The question is which of 10 crystals that contain manganese reaches a mean nearest-neighbour distance of 2.5040 Å, to within 0.0200 Å. Each candidate is calculated separately with PBEsol, using the unnamed code. The table below lists the mean atomic mass of each candidate, which is already known.

| candidate | structure | mean atomic mass (u) |
|---|---|---|
| Mn2GaCo4Si | R-3m | 55 |
| MgMnC2O6 | R-3 | 20 |
| MnW | P4/mmm | 119 |
| MnPd2Pt2Ru3 | Pmmm | 120 |
| Mn4Si3Ge | R3 | 47 |
| KMnAgCl6 | P312 | 46 |
| Ba2Mn2As2O | P6_3/mmc | 79 |
| MnReGe2 | P2_1 | 97 |
| Mn3Co2PtSb3 | P3m1 | 94 |
| La2MnZnO6 | R-3 | 49 |

Among crystals that contain manganese, a higher mean atomic mass mostly goes with a larger mean nearest-neighbour distance, as earlier results show. We use this to choose among the candidates.

First, MnPd2Pt2Ru3 is calculated. The result is a mean nearest-neighbour distance of 2.6282 Å. The value exceeds the target, so a crystal with a lower mean atomic mass comes next. For MnW, with 119 u, the result is 2.5722 Å. Too high. Following the rule of thumb, we pick MnReGe2, with a lower mean atomic mass of 97 u. The result is 2.4131 Å. The search ends here without a match. From the results so far and the rule that guided the search, the wanted crystal should have a mean atomic mass between 97 u and 119 u. None of the untried candidates falls in that range. The closest result was that of MnW, at 2.5722 Å.